The aim of this part of the work was to locate the biaxial strain in the (11-20) plane for which the mean nearest-neighbour distance of Ti5Al2C3 (R-3m) equals 2.2568 Å within a tolerance of 0.0020 Å. The calculations were carried out with PBEsol in the unnamed plane-wave code. Since runs are possible only at -2, -1, 0, +1 and +2 %, the answer is restricted to these values.

We began at 0 %, where the calculation yields 2.2422 Å. It is known that stretching a crystal usually moves its atoms apart. As the current result was too low, this pointed to +2 % as the next setting, and the run there gave 2.2572 Å. This value lies within the tolerance, so the search was complete after two runs. An interpolation between the calculated points places the exact value of 2.2568 Å at approximately +1.95 %.